## Crystals that contain silicon with a prescribed maximum zone-centre phonon frequency without LO shift

Problem: which of 13 crystals that contain silicon has a maximum zone-centre phonon frequency without LO shift of 397.69 cm⁻¹, within 20.00 cm⁻¹? The maximum zone-centre phonon frequency without LO shift is calculated with PET-MAD-S 1.6 in UPET 0.3.1, one candidate at a time. For each candidate, the mean nearest-neighbour distance is already available from previous calculations:

```
candidate          mean nearest-neighbour distance (Å)
BaCaCu2Si2 (Pmm2)                               2.6371
ZrTaCo4Si4 (Cmmm)                               2.3399
MoSiC (I4mm)                                    2.1494
Si4GeSnN8 (R3m)                                 1.8643
HfTa3Si4 (Pm)                                   2.4886
Na2SrSiS4 (I-42m)                               2.3928
BaSrSi4 (P2/m)                                  2.6849
TiVSi2 (Pmmm)                                   2.5576
LuRu3Si2 (P6/mmm)                               2.5274
TiSi4SnC4 (P3m1)                                1.9713
TiTa2Si2 (P4/mbm)                               2.4981
ZrSi2 (Fddd)                                    2.6531
WSiGe (P4/nmm)                                  2.5953
```

Within crystals that contain silicon, earlier results show that candidates with a larger mean nearest-neighbour distance mostly have a lower maximum zone-centre phonon frequency without LO shift. The next candidate is chosen accordingly.

1. For MoSiC, the first candidate, the calculated maximum zone-centre phonon frequency without LO shift is 572.98 cm⁻¹.
2. Too high, so a larger mean nearest-neighbour distance is chosen: Na2SrSiS4, at 2.3928 Å. Result: 498.61 cm⁻¹.
3. The value is above the target. The next candidate, LuRu3Si2, has a larger mean nearest-neighbour distance of 2.5274 Å and yields 439.99 cm⁻¹.
4. A line through the last two points meets the target at a mean nearest-neighbour distance of about 2.6245 Å. BaCaCu2Si2, with 2.6371 Å, lies closest and yields 328.15 cm⁻¹.
5. The linear estimate from the last two results is a mean nearest-neighbour distance of about 2.5689 Å. The closest remaining candidate is TiVSi2, at 2.5576 Å, which gives 441.71 cm⁻¹.
6. Fitting a straight line to the last two results gives a mean nearest-neighbour distance of roughly 2.5884 Å. Of those left, WSiGe (2.5953 Å) is nearest, and its value is 402.51 cm⁻¹.

This crystal meets the target 397.69 cm⁻¹ within the tolerance, so it is the one sought. The search ends after six runs.